# A search for a set band gap across crystals that contain selenium

We calculate the band gap of 9 crystals that contain selenium one by one with LDA (VWN) in FLEUR MaX-R8.1 until one lands within 0.1 eV of 0.7 eV. We relax all structures with PBEsol before these calculations.

Each candidate's mean atomic mass is already known and appears below.

\begin{tabular}{lr}
\hline
candidate & mean atomic mass (u) \\
\hline
Cd4SeS3 (P-43m) & 78.1 \\
Mg3Se2S (P3m1) & 43.8 \\
ZnCd3Se2S2 (Cmm2) & 78.1 \\
Mg3CdSe2S2 (Cmm2) & 50.9 \\
Cd4Se3S (P-43m) & 89.8 \\
Pt2TeSeS2 (Pm) & 110.1 \\
Cd4TeSe2S (P3m1) & 95.9 \\
Cd3HgSeS3 (P3m1) & 89.1 \\
InTlSe2 (I4/mcm) & 119.3 \\
\hline
\end{tabular}

Among crystals that contain selenium, those with a higher mean atomic mass mostly have a smaller band gap, according to earlier results. We use this to choose the next candidate.

The search begins with Cd4Se3S. Its band gap comes out at 0.4 eV.

Below target. Next comes ZnCd3Se2S2, with a lower mean atomic mass (78.1 u), and the result is 0.7 eV.

The result lies within the tolerance, so this is the crystal we look for, found after two runs.